Selecting among point defects in crystals that contain molybdenum by change in volume per atom

Target: a change in volume per atom of 3.42 %, within 0.10 %, among 12 point defects in crystals that contain molybdenum. Each candidate is calculated with PET-OMat-S+D3(BJ) in UPET, one after the other. For each candidate, the distance to the site's neighbours is already known from earlier calculations:

```
candidate   crystal structure                                                               defect  mean distance to neighbours (Å)
CaMoO4                 I4_1/a                                            W-doped, cell of 48 atoms                            1.825
SrMoO4                 I4_1/a                                           Ba-doped, cell of 48 atoms                            2.709
Mo4TeSe4S3                 Cm                                           Br-doped, cell of 24 atoms                            2.575
WMo3SeS7                 P3m1                                                             16.7% Re                            2.399
W2Mo2Se3S5               P3m1                                           Sb-doped, cell of 36 atoms                            2.606
Mo2Se3S                  P3m1                                           Fe-doped, cell of 24 atoms                            2.441
Mo2SeS3                  P3m1                                                             16.7% Sb                            2.853
MoTeS                  P6_3mc                                                                25% N                            2.036
Mo4Se3S5                 P3m1                                           Fe-doped, cell of 36 atoms                            2.300
W3MoSe8                  Pmm2                                            P-doped, cell of 24 atoms                            2.447
WMo2Se3S3                  Cm                                                              11.1% P                            2.453
Mo2TeSe3                 P3m1  N-doped, −1.5% biaxial strain in the (0001) plane, cell of 24 atoms                            1.993
```

Earlier results for point defects in crystals that contain molybdenum show that those with a larger distance to the site's neighbours mostly have a larger change in volume per atom. The search uses this to choose the next candidate.

The first run, for Fe-doped Mo2Se3S, yields a change in volume per atom of -1.18 %. The result is too low, so the next candidate has a larger distance to the site's neighbours: Ba-doped SrMoO4, with 2.709 Å. It gives 1.89 %. From the last two results, a linear estimate puts the target at about 2.843 Å in distance to the site's neighbours. Among those left, Mo2SeS3 with 16.7% Sb is nearest at 2.853 Å, and its result is 3.44 %. The result is close enough to the target, and the search stops at this crystal.